The formation energy of crystals that contain chlorine: a screening study

The task is to find, among 8 crystals that contain chlorine, one with a formation energy of −0.4645 eV/atom, within 0.0600 eV/atom. Candidates are calculated one after another with PBE+SOC in SIESTA 5.4.2.

The volume per atom of each candidate is known from earlier calculations and is listed in the table below.

| candidate | structure | volume per atom (Å³) |
|---|---|---|
| CaMgAsCl | Pmm2 | 24.7 |
| Cs2CdHgCl6 | Fm-3m | 30.7 |
| K4ICl3 | Pm-3m | 36.5 |
| K4I3Cl | Pm-3m | 43.1 |
| AgCl | rock salt | 22.4 |
| Ag3BrCl2 | P-6m2 | 23.5 |
| Tl3BrCl2 | P-6m2 | 35.6 |
| Rb3BrCl2 | P-6m2 | 38.8 |

The choice is guided by earlier results for crystals that contain chlorine, in which a larger volume per atom mostly goes with a lower formation energy.

Starting with K4ICl3, we obtain −2.0216 eV/atom. This is too low, so we move to a crystal with a smaller volume per atom: AgCl, with 22.4 Å³. It gives −0.5109 eV/atom. This crystal therefore meets the target of −0.4645 eV/atom, and the search is complete.